Finding the biaxial strain in the (0001) plane at which CeYCo6B4 (P6/mmm) reaches a given strain normal to the plane

In this exercise we look for the biaxial strain in the (0001) plane at which CeYCo6B4 (P6/mmm) has a strain normal to the plane of 2.99 %, within 0.30 %. The calculations are done with PET-OMat-S in UPET 0.3.1. In this exercise the calculations can be carried out only at the settings -3, -1.5, +1.5 and +3 %, so the answer must be chosen from among these values.

Our first run is made at +3 %, and it gives -3.32 %.
So far the value is too low. Since a crystal that is stretched in a plane usually gets thinner across it, the next setting should lie on the side that corrects this, and we therefore try +1.5 %, which gives -1.62 %.
If the last two results are joined by a straight line, the target falls at about -2.6 %. We calculate at -3 %, the available setting nearest to it, and get 2.89 %.
The result is within the tolerance of the target, so we stop here, having made three runs.